This search looked for a crystal among 11 films with (010) faces whose ionisation energy came to 8.1 eV within 0.2 eV, calculating each candidate in turn with LAK in VASP 6.6.1. The crystal structures had been relaxed beforehand with PBEsol.

Values of the band gap, taken from earlier calculations, were available for all candidates and are listed below.

\begin{tabular}{lrrr}
\hline
candidate & crystal structure & film & band gap (eV) \\
\hline
MgZn2CdTe4(010) & Cm & 11.0 Å & 2.36 \\
Zn3HgS4(010) & Cm & 3.9 Å & 3.00 \\
Al2GaSbP2(010) & – & 12 Å, Sb at the surface & 0.52 \\
Si3GeO8(010) & Immm & 9.0 Å & 3.95 \\
ZrHfO4(010) & Pmmn & 5.4 Å & 2.94 \\
Ir2Se3(010) & Pbcn & 12.6 Å & 0.23 \\
SiGeO4(010) & Cmmm & 12.3 Å & 2.98 \\
YScIn2N4(010) & – & 9 Å, Y at the surface & 1.69 \\
AgBi2S3Cl(010) & P2\_1/m & 6.0 Å & 1.28 \\
AlIn2P3(010) & Imm2 & 18.2 Å & 1.84 \\
ScAlInN3(010) & Imm2 & 8.9 Å & 2.09 \\
\hline
\end{tabular}

For films with (010) faces, earlier results showed that the ionisation energy was mostly higher where the band gap was larger. The search made use of this.

1. First, Zn3HgS4(010) was calculated, giving 6.4 eV.
2. The result fell short of the target, and Si3GeO8(010), whose band gap was 3.95 eV, was chosen for its larger band gap. It gave 8.2 eV.

Si3GeO8(010) gave 8.2 eV, which met the target of 8.1 eV, and the search ended after two runs.